Among 12 crystals that contain gallium, we seek one whose estimated Vickers hardness is 14.67 GPa within 0.40 GPa, calculating candidates one by one with MACE-MPA-0+D3(BJ) in MACE. The table below lists the bulk modulus of every candidate, taken from earlier calculations.

| candidate | structure | bulk modulus (GPa) |
|---|---|---|
| GaAlSb2 | P3m1 | 57.6 |
| AlGaIn2Sb3As | Pmm2 | 52.5 |
| GaP | zinc blende | 82.9 |
| Al5GaN6 | P3m1 | 181.7 |
| Al2GaIn5Sb2P6 | Pm | 66.8 |
| AlGa3SbAs3 | R3m | 66.8 |
| Al4GaAs5 | I-4 | 86.9 |
| AlGa4InN6 | Cm | 165.0 |
| Al2Ga2Sb3P | Pm | 62.6 |
| GaIn3Sb2As2 | P-4m2 | 52.4 |
| Al3Ga2InAs2P4 | P1 | 88.3 |
| Ga3In3AsP5 | Cm | 74.1 |

Earlier results show a trend among crystals that contain gallium: the bulk modulus and the estimated Vickers hardness mostly rise together, so a higher bulk modulus points to a higher estimated Vickers hardness. The candidates are chosen accordingly.

First, AlGaIn2Sb3As is calculated, giving an estimated Vickers hardness of 3.23 GPa.

Since the result falls short of the target, the next choice is AlGa4InN6, whose bulk modulus of 165.0 GPa is higher. It yields 14.41 GPa.

This is the crystal sought, and the search ends.